Screening crystals that contain bromine by effective electron mass

This section describes a search over 8 crystals that contain bromine. The target is an effective electron mass of 0.34 mₑ, with a tolerance of 0.01 mₑ, and each effective electron mass is computed with PBE in Elk, one candidate at a time.

From earlier calculations, the band gap of each candidate is already known. The values are listed below.

```
candidate      structure  band gap (eV)
Na5Br4Cl          I4/mmm          4.160
Na3LiBr2Cl2         Cmm2          4.271
CuBr         zinc blende          0.424
K2BrCl            P4/mmm          4.625
CsBr           CsCl type          4.256
AgBr         zinc blende          1.123
La2Te2BrCl        Pmc2_1          0.773
CsRbSn2Br6        P4/mmm          0.595
```

To choose among the candidates, we relied on a trend seen in earlier results for crystals that contain bromine: a larger band gap mostly comes with a larger effective electron mass.

For CuBr, the first candidate, the calculated effective electron mass is 0.13 mₑ.

The result is below the target. We therefore pick Na5Br4Cl, whose band gap is larger at 4.160 eV, and obtain 0.34 mₑ.

This is within the tolerance of the target value, so this crystal is the one we wanted and no further candidates need to be checked.